Which of 11 crystals that contain scandium gives a formation energy of -3.02 eV/atom? We accept results within 0.09 eV/atom. Calculations use PBE in VASP 6.6.1, one candidate at a time. Each candidate comes with a known mean atomic mass, shown here.

```
candidate   structure  mean atomic mass (u)
Sc3B5As8           Pm                  49.3
ScNbSn2O6      P4/mmm                  47.1
YScAlN3          C2/m                  33.8
LuScGa2O6       P-3m1                  45.5
ScSn2        I4_1/amd                  94.1
ScCoPd           Imma                  70.1
Sc4Ga3PN8          Pm                  33.3
LaSc3B4O12        R32                  25.5
ScAuO2           R-3m                  68.5
ScMnPt           Amm2                  98.3
Y2Sc5N7          R-3m                  35.8
```

We pick candidates using earlier results for crystals that contain scandium. In that group, mean atomic masses and formation energies mostly rise together.

1. First up is ScNbSn2O6, with a formation energy of -2.18 eV/atom.
2. Since the value is too high, we look for a lower mean atomic mass. Sc4Ga3PN8 has 33.3 u. It gives -0.89 eV/atom.
3. Against expectation, Sc4Ga3PN8 lands further from the target. Other factors besides the mean atomic mass play a role. Since the value is too high, we look for a lower mean atomic mass. LaSc3B4O12 has 25.5 u. It gives -3.06 eV/atom.

This crystal meets the target of -3.02 eV/atom within the tolerance. We stop here, after three runs.